We search for the shear strain between [100] and [001] at which the band gap of Pb6Te5Se (P2/m) equals 0.29 eV within 0.01 eV, using PBEsol in GPAW 26.7.0. Runs can only be done at 0, +1.5, +3 and +4.5 %. Nothing in between is available.

A first run at 0 % gives a value of 0.39 eV.

With the first run at an extreme setting giving too high a value, there was only one way to go, and +3 % was run next, giving 0.29 eV.

The search ends at +3 %, where the value of 0.29 eV meets the target of 0.29 eV.